Picking one crystal from crystals that contain indium by its Young's modulus

Target: a Young's modulus of 306.95 GPa, within 10.00 GPa, among 12 crystals that contain indium. Calculations run one candidate at a time, with PET-MAD-S 1.6 in UPET.

From earlier calculations, formation energy for each candidate is as follows.

| candidate | formation energy (eV/atom) |
|---|---|
| LiIn2Rh (Heusler) | -0.507 |
| Na2In2S3 (C2/m) | -1.059 |
| YSc2InN4 (Pmm2) | -1.565 |
| GaInS3 (R32) | -0.689 |
| GaIn2P3 (Imm2) | -0.409 |
| InAs (zinc blende) | -0.378 |
| ScTaInC (P3m1) | -0.636 |
| Ga4InSb3As2 (R3m) | -0.258 |
| Sc4InN5 (I4/m) | -1.761 |
| MgIn2As (Cm) | -0.200 |
| AlGaIn3P5 (Cm) | -0.459 |
| Ga2In3P5 (Imm2) | -0.413 |

In crystals that contain indium, formation energy is a useful guide, since earlier results mostly pair a higher formation energy with a lower Young's modulus.

The search begins with GaIn2P3, whose Young's modulus is 93.27 GPa. That is below the target, so the next candidate should have a lower formation energy: YSc2InN4, whose formation energy is -1.565 eV/atom. It gives 302.50 GPa. Found after two runs: this crystal is within the tolerance of the target value.